# Search over share of Li replaced by Pb for a target distance to the site's neighbours in Li3Sb (Fm-3m)

At which share of Li replaced by Pb does Li3Sb (Fm-3m) reach a distance to the site's neighbours of 2.9424 Å, to within 0.0080 Å? This is settled by PET-OMat-S calculations run in UPET. Available settings for the runs: 0, 4.17, 8.33 and 16.67 %, and no others.

At 0 %, the first calculation returns 2.8366 Å. Undershoot on run one, taken at the limit of the settings. Moving inward to 4.17 %, the value is 2.9430 Å. Close enough to 2.9424 Å. Done after two runs. By interpolation, the setting for exactly 2.9424 Å is about 4.15 %.